This workflow searches 10 crystals of space group I4/mmm for one whose density equals 1.7 g/cm³ to within 0.4 g/cm³, calculating candidates one after another with r2SCAN in VASP. The mean atomic mass of every candidate is already known and is listed in the table below.

| candidate | mean atomic mass (u) |
|---|---|
| Ca | 40 |
| H | 1 |
| Sb | 122 |
| Te | 128 |
| Tl | 204 |
| Cl | 35 |
| Rb | 85 |
| Li | 7 |
| Ag | 108 |
| NbAg3 | 104 |

The choice is guided by earlier results for crystals of space group I4/mmm, where the density is mostly higher when the mean atomic mass is higher.

1. For Te, the first crystal calculated, the density is 5.8 g/cm³.
2. This is too high, so the next candidate should have a lower mean atomic mass. The choice is Rb, whose mean atomic mass is 85 u, and it gives 1.5 g/cm³.

With this value the crystal meets the requirement, and no further candidates need to be calculated.